Among 11 antimony-doped crystals, we seek one whose maximum gap near the Fermi level is 0.67 eV, within 0.04 eV. Calculations with r2SCAN in GPAW check the candidates one at a time. Past calculations have worked out the change in volume per atom for each of these crystals. The table below collects them.

```
candidate     crystal structure                      defect  change in volume (%)
Si5SnC6                      Cm  Sb-doped, cell of 24 atoms                 3.472
Si2GeC                    I-42d  Sb-doped, cell of 32 atoms                 1.238
Zn2Sn3O8                 P6_3mc  Sb-doped, cell of 26 atoms                 5.174
SiGe2                     I-4m2  Sb-doped, cell of 30 atoms                 1.759
HfGe5N8                     I-4  Sb-doped, cell of 28 atoms                 2.897
GeTe                        R3m  Sb-doped, cell of 32 atoms                 0.429
Mg4Si2GeSnN8                 P1  Sb-doped, cell of 32 atoms                 3.951
Al5As2P3                    R3m  Sb-doped, cell of 30 atoms                 1.728
SiGe6                      R-3m  Sb-doped, cell of 42 atoms                 1.804
Ge4Te3Se                     Pm  Sb-doped, cell of 32 atoms                 0.348
Si3Ge2Sn                   P3m1  Sb-doped, cell of 24 atoms                 0.248
```

Earlier results give a useful hint, at least for antimony-doped crystals. The changes in volume per atom and maximum gaps near the Fermi level mostly move together. So a candidate with a larger change in volume per atom likely has a larger maximum gap near the Fermi level.

First up is Sb-doped Ge4Te3Se, with a maximum gap near the Fermi level of 0.31 eV.

The result is below the target. We turn to a crystal with a larger change in volume per atom: Sb-doped Si2GeC, at 1.238 %. Its result is 0.48 eV.

Fitting a straight line to the last two results gives a change in volume per atom of about 2.233 %. So Sb-doped SiGe6 is next, at 1.804 %. Its result is 0.39 eV.

Sb-doped SiGe6 breaks the rule of thumb. Its result is further from the target. Other things besides the change in volume per atom matter. The search continues. To bring the value up, we need a larger change in volume per atom. Sb-doped HfGe5N8 has 2.897 % and gives 0.66 eV.

This is the crystal the search was looking for.